Tuning the strain along [0001] under uniaxial stress to reach a chosen mean nearest-neighbour distance in Be (hcp)

Here is the question. At which strain along [0001] under uniaxial stress does the mean nearest-neighbour distance of Be (hcp) reach 2.243 Å, within 0.003 Å? We answer it with PBEsol calculations in the unnamed plane-wave code. There are runs at -2.4, -1.2, 0, +1.2 and +2.4 %. Those are the only settings we can use.

At -2.4 %, the first run gives 2.173 Å. Right now we are too low. From physics, stretching a crystal usually moves its atoms apart. So the next run should use -1.2 %. That run gives 2.189 Å. Draw a straight line through the last two runs. It hits the target at about +2.8 %. The nearest setting we can use is +2.4 %, and it gives 2.241 Å. That result falls inside the tolerance. The search ends here, with three runs in total.